**A crystal with a given effective hole mass among crystals that contain tungsten**

Among 10 crystals that contain tungsten, we look for one with an effective hole mass of 0.941 mₑ, to within 0.010 mₑ. Candidates are calculated one after another with optB88-vdW in CP2K. The structures used here come from an earlier relaxation with PBE+D3(BJ).

Earlier calculations give the minimum direct gap of each candidate:

| candidate | minimum direct gap (eV) |
|---|---|
| WMoS4 (P-6m2) | 1.57 |
| WMo3Se8 (Imm2) | 1.18 |
| WMoTeSe3 (Pmn2_1) | 0.95 |
| W2TeSe3 (P2_1/m) | 1.04 |
| WMo3S8 (Pmm2) | 1.47 |
| WMoSe2S2 (Pm) | 1.47 |
| WMoSe3S (Cm) | 1.16 |
| W2TeSe3 (Pmc2_1) | 1.01 |
| WMo3S8 (P-6m2) | 1.58 |
| W4Te3S5 (Cm) | 1.00 |

Among crystals that contain tungsten, a larger minimum direct gap mostly goes with a smaller effective hole mass, as earlier results show. The search uses this to pick candidates.

For the first candidate, WMoS4, the result is 0.677 mₑ. This is too low, so the next candidate has a smaller minimum direct gap: WMoTeSe3, at 0.95 eV. It gives 1.015 mₑ. Linear estimate for the minimum direct gap: about 1.09 eV. The nearest remaining candidate, W2TeSe3 (P2_1/m) at 1.04 eV, gives 0.934 mₑ. The match is within the tolerance, so the search over crystals is complete.